## Zr2HfVN4 (P4mm): determination of the biaxial strain in the (001) plane required for a specified density

This memo sets out a search for the biaxial strain in the (001) plane giving Zr2HfVN4 (P4mm) a density of 8.37 g/cm³ within 0.02 g/cm³, using MACE-MPA-0 calculations in MACE 0.3.16. Runs are limited to -1, 0, +1 and +2 %, and no intermediate settings are available.

A first calculation at 0 % yields 8.48 g/cm³. It is known that stretching a crystal usually lowers its density. As the present value is too high, the next run uses +1 %, which returns 8.37 g/cm³. This meets the target of 8.37 g/cm³ within tolerance. The search is complete after two runs.